The question here is which of 10 crystals that contain aluminium has a formation energy of -0.7086 eV/atom, within 0.1000 eV/atom. We calculate the formation energy for one candidate at a time with vdW-DF-C09 in SIESTA. Here is the volume per atom of each candidate, taken from earlier calculations.

```
candidate      structure  volume per atom (Å³)
Al2BP2N             P3m1                14.357
Al3Ga3P2N4            Cm                13.749
Al2Rh             P4/mmm                16.962
Al3B3Sb2N4            Cm                13.932
Ba3Al2Pb2           Immm                35.493
Ca3LaTaAl3O12       Amm2                11.064
TaAlRu2           P4/mmm                14.549
Ti4AlMo2Sn          R-3m                16.253
Y2ScAlO6             R-3                11.245
Al4Cu2AsPSe4        C222                22.028
```

For crystals that contain aluminium, earlier results suggest that the volume per atom and the formation energy tend to rise together: a larger volume per atom mostly means a higher formation energy. That guides which candidate to try. The first candidate is Al4Cu2AsPSe4, and its formation energy comes out as -0.5480 eV/atom. That is too high. The next candidate, Al2Rh, has a smaller volume per atom (16.962 Å³) and gives -0.6283 eV/atom. So this crystal matches within the tolerance, and the search stops here.